There are 14 crystals of space group P3m1 to choose from. We want one with a transverse speed of sound of 3.587 km/s, give or take 0.100 km/s. We calculate one candidate at a time with PET-MAD-S 1.6 in UPET 0.3.1. Below is the known mean atomic mass for each candidate.

```
candidate    mean atomic mass (u)
Zn3TeSeS                     72.5
Ti2AlRu                      55.9
CdHg2S3                     101.6
Al4PN3                       22.6
MgCdTeSe                     85.8
ScGaN2                       35.7
Zn2HgS3                      71.3
GaInB2Sb2P2                  64.0
Ga5InSb6                     99.5
Ti3Mo3C2N4                   42.6
Ge5SnTeSe5                   83.7
Al3PN2                       23.3
Zn3Hg3Se2S4                  90.3
HfMoSi                      100.8
```

The choice was guided by earlier results for crystals of space group P3m1. In that group, those with a higher mean atomic mass mostly have a lower transverse speed of sound.

The first candidate is Zn3Hg3Se2S4. Its transverse speed of sound comes out as 1.781 km/s. The result is below the target. The next candidate should have a lower mean atomic mass. We choose Ti2AlRu, at 55.9 u. It gives 2.991 km/s. We draw a straight line through the last two results. It meets the target at a mean atomic mass of about 39.0 u. The nearest remaining crystal is ScGaN2 (35.7 u). Its result is 3.654 km/s. This result is within the tolerance, so the search is over. This is the crystal we wanted.